This report tracks a search for the strain along [1-100] under uniaxial stress that brings the volume per atom of Ta2N (P-31m) to 13.093 Å³ within 0.010 Å³, using PBEsol in the unnamed plane-wave code. Only the settings -2.4, -1.2, 0, +1.2 and +2.4 % are available for runs.

At +2.4 %, the first run gives 13.235 Å³. So far the result is too high, and stretching a crystal usually gives it more volume. The search therefore moves to +1.2 %, giving 13.166 Å³. A straight line through the last two results meets the target at about -0.1 %, so we run at the nearest available setting, 0 %, and get 13.098 Å³. This is within tolerance of the target, so the search ends.